The aim is to find, among 9 crystals of space group P4/nmm, a crystal whose density is 3.42 g/cm³ to within 0.10 g/cm³. Candidates are calculated one after another using PBE in VASP. For all candidates, the mean atomic mass is available in advance, as follows.

```
candidate  mean atomic mass (u)
FeSbAsS                   71.15
AlNiBN                    27.62
EuAgPdAs2                103.22
LiBeAs                    30.29
LaVBN                     53.67
NbSiAs                    65.30
CaClF                     31.51
Ag2IBr                   105.64
YMnAs2                    73.42
```

Previous calculations on crystals of space group P4/nmm show that a higher density is mostly found together with a higher mean atomic mass. The next candidate is chosen with this in mind. The search starts with YMnAs2, and the result is 6.56 g/cm³. The result is too high, so a crystal with a lower mean atomic mass is taken next: LiBeAs, with a mean atomic mass of 30.29 u. It gives 3.47 g/cm³. With this result inside the tolerance, the crystal is identified and the search stops.